# Determination of the biaxial strain in the (001) plane at which Al2Se2BrCl (Pmm2) attains a target band gap

The aim was to find the biaxial strain in the (001) plane for which the band gap of Al2Se2BrCl (Pmm2) equals 2.57 eV to within 0.02 eV. To this end, G0W0@PBE calculations were run with VASP. Structural relaxation had been performed with PBE+D3(BJ) before the calculations reported here. Calculations can be performed only at the following settings: -1.2, 0, +1.2 and +2.4 %.

The starting point was 0 %, for which 2.45 eV was found.

With the value below the target and only one run available, a second point was required. At -1.2 %, 2.31 eV was obtained.

The last two results, joined by a straight line, place the target at about +1.0 %. At +1.2 %, the nearest setting available, 2.58 eV was obtained.

The tolerance is met, and the search is concluded with three runs in total.